### Searching among crystals of space group R-3m for a target minimum direct gap

Using VASP with r2SCAN+D3(BJ), we calculate the minimum direct gap of one candidate at a time until one of the 13 crystals of space group R-3m comes within 0.200 eV of 1.434 eV. Before starting, it helps to look at what is already known. The formation energy of each candidate has been calculated before and is given below.

```
candidate  formation energy (eV/atom)
P2Te2Se                         0.139
Bi2Te2Se                       -0.343
MgCl2                          -2.207
CdCl2                          -1.383
LiAgCl2                        -1.370
Sb2TeSe2                       -0.198
AlTe                           -0.425
AlAgO2                         -2.258
Zn3CdCl8                       -1.356
P2Te2S                          0.131
LiAuCl2                        -0.971
La2Te2S                        -1.900
La2GeI2                        -1.656
```

For crystals of space group R-3m, earlier results give a useful rule: the formation energy and the minimum direct gap mostly move in opposite directions, so a higher formation energy points to a smaller minimum direct gap. We let this guide the search.

Our first calculation is for La2GeI2, with a result of 0.627 eV.

That is too low, so we turn to a crystal with a lower formation energy: La2Te2S, with -1.900 eV/atom. It gives 1.482 eV.

This result agrees with 1.434 eV within the tolerance, and the search ends with this crystal after two runs.